### Finding the thickness of a hydrogen-capped film with (11-20) faces that gives Ge (P6_3/mmc) a chosen ionisation energy

Using LDA in VASP, we look for the thickness of a hydrogen-capped film with (11-20) faces that brings the ionisation energy of Ge (P6_3/mmc) to 5.556 eV, within 0.050 eV. Before these calculations, all structures had been relaxed using PBEsol. Any answer must be taken from the settings that can actually be run, which are 4, 6, 8 and 10 Å.

The search begins with a run at 6 Å, giving 5.088 eV. This is below the target. With only one point, the direction is not yet clear, so we try 10 Å next, which gives 4.593 eV. Since the last step took the result further from the target, we go the other way to 4 Å. The result is 5.543 eV. This meets the target of 5.556 eV within the tolerance, so no further runs are needed.

The table below lists every run described above, in the order they were carried out.

\begin{tabular}{lr}
\hline
thickness (Å) & ionisation energy (eV) \\
\hline
6 & 5.088 \\
10 & 4.593 \\
4 & 5.543 \\
\hline
\end{tabular}